**InP (zinc blende): finding the right share of P replaced by N for a target density**

Task: tune the share of P replaced by N until InP (zinc blende) has a density of 4.738 g/cm³, within 0.080 g/cm³. All runs are PBE in VASP 6.6.1. The available settings are limited to 0, 25, 50, 75 and 100 %, and the answer must be sought among these.

At 75 % the first run comes out at 6.006 g/cm³. Too high so far. To see which direction helps, a second run at 25 %: 4.998 g/cm³. The last step helped but didn't reach the target. Next, 0 %, with 4.579 g/cm³. Between 0 % and 25 %, which sit next to each other among the available settings, the result passes through 4.738 g/cm³, but neither run lands within the tolerance. We keep 0 % as the closest, at 4.579 g/cm³. Drawing a straight line between the two gives about 9 % for the target.